For SiC (P6_3mc), the shear strain ε_xz is varied until the band gap reaches 2.13 eV within 0.01 eV. Each run is a PBE calculation in the unnamed plane-wave code. The data set covers 0, +0.4, +0.8, +1.2, +1.6 and +2 % and no intermediate settings.

First, at 0 %: 2.22 eV. A first run at the edge of the range gave a value that was too high. Because settings remain on one side only, +0.8 % is tried next. It gives 2.17 eV.

A straight line through the last two runs reaches the target at about +1.44 %. The nearest available setting is +1.6 %, which gives 2.08 eV. Following a straight line through the last two points, the target should be reached near +1.16 %. At +1.2 %, the closest available setting, the result is 2.13 eV. This is within the tolerance, so the search ends here.